The aim here is to find the pressure at which Si11Sn (Cm) has a mean nearest-neighbour distance of 2.309 Å, to within 0.003 Å. The runs were done with r2SCAN in VASP. Calculations are available only at the following settings: 0, 2, 4, 6 and 8 GPa.

At 2 GPa, the starting point, the result is 2.339 Å. The value so far is too high. Since pressure usually brings the atoms closer together, the next setting to try is 6 GPa, which gives 2.307 Å. This is within the tolerance of the target, so the search stops here after two runs.